**Looking among crystals of three elements for a given bulk modulus**

The question is which of 12 crystals of three elements has a bulk modulus of 92 GPa, within 9 GPa. We calculate the bulk modulus one candidate at a time, with rVV10 in Quantum ESPRESSO. Earlier calculations give the volume per atom of each candidate, as listed below.

```
candidate     structure  volume per atom (Å³)
MgCdO2           P4/mmm                12.103
Li2CdGe         Heusler                16.879
Li2CdSi         Heusler                16.250
Ti3TaC4           Pm-3m                10.629
SrCaS2           P4/mmm                25.560
TaMo3C4           Pm-3m                10.835
SrCaTe2          P4/mmm                35.422
Al5BN6            P-62m                12.636
Sc2Ge2Te5         P-3m1                29.776
HfPtSi     half-Heusler                19.396
AlB5N6            P-62m                 9.836
MgCdS2            P-4m2                24.433
```

In earlier results for crystals of three elements, the volume per atom and the bulk modulus mostly move in opposite directions: a larger volume per atom tends to come with a lower bulk modulus. This informs which candidate we take.

1. The search begins with AlB5N6, whose bulk modulus turns out to be 126 GPa.
2. We are above the target, so we move to a larger volume per atom and take Al5BN6 (12.636 Å³). The result is 96 GPa.

With this crystal the target of 92 GPa is met, and the search ends after two runs.